Setting the volume per atom of KLiTa2O6 (Pmm2) by means of strain along [010] under uniaxial stress

The task is to find the strain along [010] under uniaxial stress at which the volume per atom of KLiTa2O6 (Pmm2) reaches 13.11 Å³, within 0.01 Å³. Calculations with MACE-MPA-0 in MACE answer this. Calculations are available only at -1.6, -0.8, 0, +0.8 and +1.6 %.

A first calculation at −1.6 % yields 12.91 Å³. A result that is too low calls for a change of setting. The change is chosen because stretching a crystal usually gives it more volume. −0.8 % is taken next. It yields 12.95 Å³. A linear estimate gives about +2.40 %. The run is made at +1.6 %, as close as the settings allow. The result is 13.11 Å³. This is within the tolerance. The search ends here.